### Which biaxial strain in the (100) plane gives AlWMo2 (P2/m) the desired Fermi velocity

The goal is a Fermi velocity of 4.050 ×10⁵ m/s for AlWMo2 (P2/m), within 0.005 ×10⁵ m/s. We vary the biaxial strain in the (100) plane and calculate with PBEsol in GPAW. Calculations are available only at -1.6, -0.8, 0, +0.8 and +1.6 %.

The search begins at 0 %, with a result of 4.079 ×10⁵ m/s. This is too high. One run does not show which way to go. A second run at -0.8 % gives 4.052 ×10⁵ m/s. The target is reached within the tolerance. In total, two runs were made.